Pressure and the Young's modulus of LiCu2Si (Heusler)

The task is to find the pressure at which the Young's modulus of LiCu2Si (Heusler) reaches 208 GPa, within 4 GPa. PET-OMAD-S calculations in UPET 0.3.1 provide the answer. The available runs cover 0, 5, 10, 15 and 20 GPa and no settings in between.

A first calculation at 0 GPa returns 130 GPa. Because the first run sits at an end of the range and falls short, the search continues on the one remaining side. Setting 5 GPa follows and yields 150 GPa. A linear estimate from the last two results points to roughly 19.5 GPa, so the next run goes to 20 GPa, the closest available setting, and returns 208 GPa. That result meets the tolerance, and the search ends after three runs.